To find a crystal among 8 films with (10-11) faces with a density of states near the Fermi level of 0.273 states/eV per atom (within 0.040 states/eV per atom), I calculated candidates one at a time using r2SCAN in the unnamed plane-wave code.

From earlier calculations, the mean nearest-neighbour distance of each candidate is already known:

| candidate | crystal structure | film | mean nearest-neighbour distance (Å) |
|---|---|---|---|
| Zr(10-11) | – | 10 Å, Zr at the surface | 3.09 |
| Ir3W(10-11) | P6_3/mmc | 12.9 Å | 2.65 |
| Ta2N(10-11) | P-31m | 13.4 Å | 2.11 |
| Zr3Hf(10-11) | – | 10 Å, Hf at the surface | 3.07 |
| NbB2(10-11) | P6/mmm | 16.6 Å | 1.98 |
| ZrO(10-11) | P-62m | 7.8 Å | 2.12 |
| FeSn(10-11) | P6/mmm | 5.2 Å | 2.60 |
| Ti(10-11) | P6/mmm | 15.9 Å | 2.67 |

The choice is guided by a trend seen in earlier results for films with (10-11) faces: a larger mean nearest-neighbour distance mostly goes with a higher density of states near the Fermi level.

First up is Ti(10-11), which gives 1.138 states/eV per atom.

That is too high, so a crystal with a smaller mean nearest-neighbour distance comes next: NbB2(10-11), whose mean nearest-neighbour distance is 1.98 Å. It gives 0.266 states/eV per atom.

Close enough: this is the crystal that was wanted.